Locating a crystal with a specified minimum direct gap among crystals of four elements

Among 13 crystals of four elements, a crystal with a minimum direct gap of 4.22 eV, within 0.10 eV, was sought. Candidates were calculated one after another with HSE06 in VASP 6.6.1. Prior to these calculations, PBEsol had been used to relax the crystal structures. The following table lists the known mean atomic mass of each candidate.

```
candidate    structure  mean atomic mass (u)
MgSnSeC            R3m                    58
ZrHfMo4O16        C2/m                    41
Rb4TiPtCl12      P-3m1                    56
TaPb2AsO6         Pmm2                    77
Al2GaIn3Sb6      P-4m2                   100
Zr2HfTiS8         C222                    55
Ba3ZrTi2O9        P4mm                    50
Ba2ScNbO6        Fm-3m                    51
Rb2CdPbCl6      P4/mmm                    70
ZnCd3SeS3         P3m1                    72
Ba2TaBiO6         Pmm2                    76
Mg2ZrTiO6       P4/mmm                    28
Ca2ZrSnO6        Fm-3m                    39
```

Earlier results for crystals of four elements showed that those with a higher mean atomic mass mostly had a smaller minimum direct gap, and this guided the choice of candidates.

The search began with Rb4TiPtCl12, which gave 3.28 eV.

As the result lay below the target, ZrHfMo4O16 was taken next for its lower mean atomic mass of 41 u, and it gave 4.27 eV.

This crystal therefore matched the target of 4.22 eV, and the search was complete after two runs.